Target for this search: a maximum zone-centre phonon frequency without LO shift of 646 cm⁻¹, within 10 cm⁻¹, among 9 crystals of space group Pmmn. The candidates are calculated one by one with PET-OMAD-S in UPET.

For all candidates, the mean atomic mass is available in advance. The values are as follows.

```json
[
  {"candidate": "HfTa3Si4", "mean atomic mass (u)": 104.21},
  {"candidate": "HfTiN2", "mean atomic mass (u)": 63.59},
  {"candidate": "ZrTiSi2", "mean atomic mass (u)": 48.82},
  {"candidate": "HfNbSi2", "mean atomic mass (u)": 81.89},
  {"candidate": "ZrTiC2", "mean atomic mass (u)": 40.78},
  {"candidate": "ZrTiGe2", "mean atomic mass (u)": 71.09},
  {"candidate": "ZrHfN2", "mean atomic mass (u)": 74.43},
  {"candidate": "MgHgO2", "mean atomic mass (u)": 64.22},
  {"candidate": "Nb3CN2", "mean atomic mass (u)": 53.12}
]
```

In earlier work on crystals of space group Pmmn, crystals with a higher mean atomic mass have mostly shown a lower maximum zone-centre phonon frequency without LO shift. The next candidate is chosen with this in mind. The first calculation, for HfTiN2, yielded 580 cm⁻¹. The result falls short of the target. The next candidate is therefore Nb3CN2, whose mean atomic mass is lower at 53.12 u. Its result was 648 cm⁻¹. The result matches the target of 646 cm⁻¹, so this is the crystal that was looked for. The search took two runs.